### Finding the thickness of a film with (110) faces that gives AlSb (zinc blende) a chosen ionisation energy

The aim here is to find the thickness of a film with (110) faces at which the ionisation energy of AlSb (zinc blende) reaches 5.123 eV, to within 0.002 eV. This was done with calculations using HSE06@PBE in GPAW 26.7.0. Prior to the calculations reported here, each structure was relaxed with PBEsol. In practice, runs were possible at the following settings and no others: 4.4, 8.7, 13.1 and 17.4 Å.

The first run, at 17.4 Å, gives 5.118 eV.

The first run used the setting at one end of the available range, and the value it gave was too low. This meant that only the settings on one side of it were left to try, so the next run used 13.1 Å, which gave 5.123 eV. The result is within the tolerance of the target, so the search finished after two runs.